The question here is at which pressure the change in volume per atom of SiGeO4 (P6_3) reaches -13.568 %, within 0.500 %. I answer it with calculations using r2SCAN in VASP 6.6.1. The setup allows runs at 3, 6, 9 and 12 GPa, with no settings in between or beyond these.

The run at 6 GPa comes out at -10.424 %.

The result lies above the target, and the direction is not yet known. A run at 3 GPa gives -6.206 %.

A straight line through the last two runs reaches the target at about 8.2 GPa. The nearest available setting is 9 GPa, which gives -13.519 %.

This lies within the tolerance of the target, so the search ends here.

The runs described so far are listed below in the order in which they were done.

```
pressure (GPa)  change in volume (%)
6                            -10.424
3                             -6.206
9                            -13.519
```